Target: a formation energy of -1.407 eV/atom, within 0.090 eV/atom. Candidates: 14 crystals that contain tin. Each is calculated in turn with PBE, using CP2K.

Each candidate's mean nearest-neighbour distance, as found in earlier calculations, is given in the table.

```
candidate,structure,mean nearest-neighbour distance (Å)
Zr3Nb3SnSb,R3,2.8221
Hf3Sn,Fm-3m,3.0527
HfGeSn2N4,Cm,2.0117
ZrSnO3,cubic perovskite,2.2661
RbKSn2O3,R-3m,2.3866
CoNi3Sn4,R3,2.6709
In2Sn,antifluorite,3.1587
NiAg5Sn2,Pmm2,2.8645
ZnSnSbP,Pmm2,2.5463
Li2CdSi2Sn,R3m,2.6425
Ge3Sn2Te5,C2/m,3.0362
TiSnO4,I-4m2,2.0066
Si9Sn7,P3m1,2.5628
GeSn3O8,P2,1.9991
```

Guide: among crystals that contain tin, earlier results link a larger mean nearest-neighbour distance with a higher formation energy in most cases.

First candidate: Hf3Sn, with 0.026 eV/atom. Too high, so next a crystal with a smaller mean nearest-neighbour distance: ZrSnO3, at 2.2661 Å. It gives -2.318 eV/atom. The last two results give a linear estimate of about 2.5718 Å for the mean nearest-neighbour distance. Among the rest, Si9Sn7 (2.5628 Å) is nearest. It gives 0.212 eV/atom. Linear estimate from the last two results: mean nearest-neighbour distance about 2.3729 Å. The nearest remaining candidate, RbKSn2O3 at 2.3866 Å, gives -1.331 eV/atom. With this result the target -1.407 eV/atom is met, and this crystal is the answer.